This search asks which of 16 crystals that contain calcium has a longitudinal speed of sound of 5.13 km/s to within 0.20 km/s. Candidates are calculated one by one with PBEsol, using VASP 6.6.1.

The table below lists the mean nearest-neighbour distance of each candidate, taken from earlier calculations.

```json
[
  {"candidate": "BaCaC2O6", "structure": "R-3m", "mean nearest-neighbour distance (Å)": 1.56},
  {"candidate": "Ca2HfGeO6", "structure": "Fm-3m", "mean nearest-neighbour distance (Å)": 2.06},
  {"candidate": "Ca2Br3Cl", "structure": "Pm", "mean nearest-neighbour distance (Å)": 2.80},
  {"candidate": "CaScGeH", "structure": "P-6m2", "mean nearest-neighbour distance (Å)": 2.37},
  {"candidate": "CaMg2AsP", "structure": "P3m1", "mean nearest-neighbour distance (Å)": 2.68},
  {"candidate": "CaZn5", "structure": "P6/mmm", "mean nearest-neighbour distance (Å)": 2.66},
  {"candidate": "CaCd2C3N6", "structure": "C2/m", "mean nearest-neighbour distance (Å)": 1.52},
  {"candidate": "Ca4Se3O", "structure": "Pm-3m", "mean nearest-neighbour distance (Å)": 2.84},
  {"candidate": "Ca2MgO3", "structure": "P-3m1", "mean nearest-neighbour distance (Å)": 2.28},
  {"candidate": "BaCa3Sb2O", "structure": "I4mm", "mean nearest-neighbour distance (Å)": 2.75},
  {"candidate": "Ca3GeAs", "structure": "Pm-3m", "mean nearest-neighbour distance (Å)": 2.94},
  {"candidate": "Ca4ZnCdN4", "structure": "Cmmm", "mean nearest-neighbour distance (Å)": 2.12},
  {"candidate": "CaPb3Te4", "structure": "Pm-3m", "mean nearest-neighbour distance (Å)": 3.21},
  {"candidate": "CaCuO2", "structure": "P4/mmm", "mean nearest-neighbour distance (Å)": 2.05},
  {"candidate": "CaSnTe2", "structure": "P4/mmm", "mean nearest-neighbour distance (Å)": 3.15},
  {"candidate": "CaSnPbCl6", "structure": "P312", "mean nearest-neighbour distance (Å)": 2.77}
]
```

For crystals that contain calcium, earlier results suggest that as the mean nearest-neighbour distance rises, the longitudinal speed of sound tends to fall. That helps in choosing which candidate to try.

Our first choice is CaSnTe2, with a result of 3.72 km/s.

We need a higher value, so we choose CaZn5 with its smaller mean nearest-neighbour distance of 2.66 Å. It gives 4.73 km/s.

A linear estimate from the last two results places the target near a mean nearest-neighbour distance of 2.47 Å. The closest remaining candidate is CaScGeH, with 2.37 Å. It gives 5.18 km/s.

This crystal meets the target of 5.13 km/s, so the search stops after three runs.